A crystal with a given density among crystals of space group Pmn2_1

Among 10 crystals of space group Pmn2_1, we look for one with a density of 6.956 g/cm³, to within 0.300 g/cm³. Candidates are calculated one after another with MACE-MPA-0 in MACE. Known values of the mean atomic mass for the candidates are listed here.

```
candidate  mean atomic mass (u)
HfNb2MnP2                 80.20
CoPdSiGe                  66.52
MgCoAgSb                  78.22
AlNiPdBi                 100.27
GaAlSb2                   85.06
CaMgB8                    15.09
ZrTiO4                    33.85
FeNiB2                    34.04
Mn2PtRuP2                 78.00
Ba2CdHgO4                 81.46
```

For crystals of space group Pmn2_1, earlier results link mean atomic mass and density: where the mean atomic mass is higher, the density is mostly higher. This trend guides the choice.

We start with MgCoAgSb and obtain 7.409 g/cm³.

Above the target: the next choice is Mn2PtRuP2, with a lower mean atomic mass of 78.00 u, giving 9.369 g/cm³.

Against the rule of thumb, Mn2PtRuP2 moved the value away from the target. The mean atomic mass alone does not decide the outcome. Since the result is too high, FeNiB2 follows, its mean atomic mass being lower at 34.04 u. It gives 7.145 g/cm³.

The match is within the tolerance, so the search over crystals is complete.